We ask at which biaxial strain in the (100) plane the density of B3As2P (Imm2) reaches 4.425 g/cm³, within 0.009 g/cm³. r2SCAN calculations in VASP 6.6.1 answer this. Calculations are available only at 0, +0.8, +1.6 and +2.4 %.

The search begins at 0 %, with a result of 4.547 g/cm³.

So far the value is too high. The next setting is +1.6 %, chosen because stretching a crystal usually lowers its density. It gives 4.420 g/cm³. It matches the target of 4.425 g/cm³ within the tolerance. No further runs are needed.